# LiBr (rock salt): finding the right pressure for a target minimum direct gap

Take LiBr (rock salt). Which pressure gives it a minimum direct gap of 6.701 eV, to within 0.050 eV? We'll find out by running r2SCAN in Quantum ESPRESSO. Structures first, then these numbers. The structures were relaxed with PBEsol. Runs are possible at 0, 5, 10 and 15 GPa. That's the full list.

The first run is at 10 GPa, and it gives 6.879 eV.

We're above the target. Which way to move? One run can't say. So we try 0 GPa, and get 5.931 eV.

So the target lies between the results at 0 GPa and 10 GPa. We pick 5 GPa, which sits between them. It gives 6.668 eV.

Close enough to 6.701 eV. We can stop.